Which of 13 crystals of three elements has an effective electron mass of 0.75 mₑ, within 0.02 mₑ? Candidates are calculated one at a time with HSE06 in the unnamed plane-wave code.

The table below lists the band gap of each candidate, taken from earlier calculations.

```
candidate         structure  band gap (eV)
ScIn3C3            P6_3/mmc            1.1
Li2SiF6                P321           10.9
YIn3C3             P6_3/mmc            1.1
BaSiO3     cubic perovskite            3.3
LuIn3C3            P6_3/mmc            1.0
GaAlAs2                P3m1            1.6
ZnCd2O3              Cmc2_1            1.4
SrTiO3                  R3m            3.6
Sc2AlN3              I4/mmm            1.3
Li2SnF6                P321            8.0
ScAl3C3            P6_3/mmc            0.7
Bi2SeO2              I4/mmm            1.1
GaAlP2                 P3m1            2.3
```

The choice was guided by earlier results for crystals of three elements, in which a larger band gap mostly comes with a larger effective electron mass. Starting with YIn3C3, the calculated effective electron mass is 0.12 mₑ. The value is under the target. Next is Li2SnF6, whose band gap is larger, at 8.0 eV. The result is 0.75 mₑ. This crystal is therefore the one that was looked for.